## Matching a wanted volume per atom within crystals of three elements

The goal is a volume per atom of 9.9 Å³, within 0.7 Å³, found among 14 crystals of three elements. The volume per atom of each candidate is calculated in turn with optB88-vdW in VASP. The mean atomic mass of every candidate is already known and listed below.

```
candidate          mean atomic mass (u)
BiSeS (C2/m)                     106.67
NiCu2Sn (Heusler)                 76.12
GaAlN2 (R-3m)                     31.18
PdIrGe2 (Pmc2_1)                 110.97
TaInO4 (P2/c)                     59.96
TaCrN2 (P4/mmm)                   65.24
GaAuSe2 (P3m1)                   106.16
GeSnS4 (P2/m)                     53.26
CdHgO2 (Pmmn)                     86.25
Ti7TaC4 (R3m)                     47.01
AlBN2 (P-4m2)                     16.45
Si2Ge7Sn3 (Cm)                    76.73
YAlO3 (Pnma)                      32.78
LaY4Mg5 (P4/mmm)                  61.61
```

In earlier results for crystals of three elements, the volume per atom was mostly larger where the mean atomic mass was higher. This helps decide which candidate to try. The search opens with GaAuSe2, whose volume per atom is 26.6 Å³. The result is too high. We move to YAlO3, whose mean atomic mass is lower at 32.78 u, and get 10.3 Å³. That fits the target of 9.9 Å³. The crystal is found after two runs.